Among 12 crystals of three elements, we search for one with a mean nearest-neighbour distance of 1.91 Å within 0.04 Å, calculating each candidate separately with vdW-DF-cx in SIESTA.

Below, the table lists the mean atomic mass of each candidate, which is already known.

| candidate | structure | mean atomic mass (u) |
|---|---|---|
| Cd2I3Cl | R-3m | 107 |
| AlGa2N3 | P3m1 | 35 |
| MgGeN2 | Pna2_1 | 31 |
| Zn2CdS3 | P3m1 | 57 |
| La2NiO4 | I4/mmm | 57 |
| WPbSe4 | P2/m | 118 |
| Ta2Se4S | Cm | 101 |
| NbSeS | P-3m1 | 68 |
| Rb2TeBr6 | Fm-3m | 86 |
| LaIrSi3 | I4mm | 83 |
| Si3Ge2C | I-4m2 | 40 |
| AlIn2N3 | I-4m2 | 50 |

The choice was guided by earlier results for crystals of three elements, among which those with a higher mean atomic mass mostly also have a larger mean nearest-neighbour distance.

The first calculation, for WPbSe4, gives 2.60 Å. This is too high, so a crystal with a lower mean atomic mass is next: Zn2CdS3, whose mean atomic mass is 57 u. It gives 2.38 Å. Too high, so a crystal with a lower mean atomic mass is tried: MgGeN2, at 31 u, which gives 1.94 Å. This crystal is therefore the one the search was looking for.